A target ionisation energy among films with (0001) faces that contain oxygen

The goal is to find, among 13 films with (0001) faces that contain oxygen, one with an ionisation energy of 5.443 eV to within 0.200 eV. We compute the ionisation energy candidate by candidate, using PBE in CP2K 2026.2. Earlier calculations have the mean nearest-neighbour distance for all the candidates, listed below.

```
candidate        crystal structure                    film  mean nearest-neighbour distance (Å)
AlGaO3(0001)                     –  9 Å, Ga at the surface                               1.8761
Ga2O3(0001)                   R-3c                   9.0 Å                               1.9052
La2O3(0001)                  P-3m1                   6.0 Å                               2.4435
GeO2(0001)                  P3_221                   7.6 Å                               1.7746
Sc2O3(0001)                   R-3c                   9.4 Å                               2.0348
In2O3(0001)                   R-3c                   9.7 Å                               2.1157
CO2(0001)                   P3_121                   4.6 Å                               1.3010
Al2GaBiO6(0001)                  –  9 Å, Bi at the surface                               1.9145
ScAl2GaO6(0001)                  –  9 Å, Sc at the surface                               1.8928
Rh2O3(0001)                   R-3c                   9.4 Å                               1.9987
Al2O3(0001)                   R-3c                   6.5 Å                               1.7906
SiO2(0001)                  P3_121                   5.5 Å                               1.5819
YAl2GaO6(0001)                   –   9 Å, Y at the surface                               1.8986
```

Here is what guides the choice: among films with (0001) faces that contain oxygen, a larger mean nearest-neighbour distance mostly goes with a lower ionisation energy, going by earlier results. First up is Sc2O3(0001), at 8.060 eV. The result exceeds the target, and the search turns to a larger mean nearest-neighbour distance. The choice is La2O3(0001), at 2.4435 Å, which yields 5.578 eV. Here we have it: this crystal is the one we wanted.